We want to find the pressure at which Zn2Hg2TeSe3 (Pm) has a mean nearest-neighbour distance of 2.4437 Å, to within 0.0030 Å. The calculations use PBEsol in the unnamed plane-wave code. Calculations can be done at 0, 2, 4, 6 and 8 GPa and at no other settings.

Our first calculation is at 0 GPa, and it gives 2.5415 Å. The current value is too high. From physics, pressure usually brings the atoms closer together, so the search moves on to 4 GPa. The result is 2.4817 Å. Drawing a straight line through the last two results, we expect the target at about 6.5 GPa. At 6 GPa, the nearest setting we can use, the result is 2.4488 Å. The direction was right, but we are not there yet. At 8 GPa, further on, we get 2.4423 Å. That meets the target, so we stop after four runs.